Using PBE in VASP 6.6.1, we searched for the biaxial strain in the (11-20) plane giving a density of 6.19 g/cm³ for ZnSnN2 (R3m), to within 0.01 g/cm³. Runs were possible only at 0, +0.75, +1.5 and +2.25 %.

The first run, at 0 %, gave 6.25 g/cm³.

Because stretching a crystal usually lowers its density, and the value so far was too high, we moved to +0.75 %. It gave 6.19 g/cm³.

That result lay close enough to the target of 6.19 g/cm³, so no further runs were made.